Our task is to find the strain along [100] under uniaxial stress for which the transverse strain of Si2GeN4 (Pm) comes to -0.47 %, allowing a deviation of 0.05 %. The calculations are done with PET-MAD-S 1.6 in UPET. Only a fixed set of settings is available for the runs, namely -1.6, -0.8, +0.8 and +1.6 %.

A first run at -1.6 % returns 0.44 %. The result so far is too high. Since a crystal that is stretched in one direction usually shrinks across it, the next setting should lie on the side that corrects this, so we ran -0.8 %, which gave 0.22 %. Assuming the result changes linearly through the last two runs, the target lies at about +1.71 %. Using the nearest possible setting, +1.6 %, we obtain -0.46 %. This meets the target within the tolerance, and the search stops here. All together, three runs were made.